At which pressure does the lattice parameter a of Te2H3C4NO (P-1) reach 3.66 Å, within 0.03 Å? Calculations with r2SCAN+D3(BJ) in the unnamed code should answer this. Only a fixed set of settings can be run here: 0, 2, 4 and 8 GPa.

We start at 4 GPa and get 3.75 Å. We are too high at the moment. Since pressure usually shortens the lattice parameters, 8 GPa is the sensible next step. It comes out at 3.60 Å. No setting meets the target. 4 GPa and 8 GPa are neighbours, and 3.66 Å lies between their results, but neither is within the tolerance. The closest is 8 GPa, at 3.60 Å. A straight line between the two reaches 3.66 Å at about 6.4 GPa.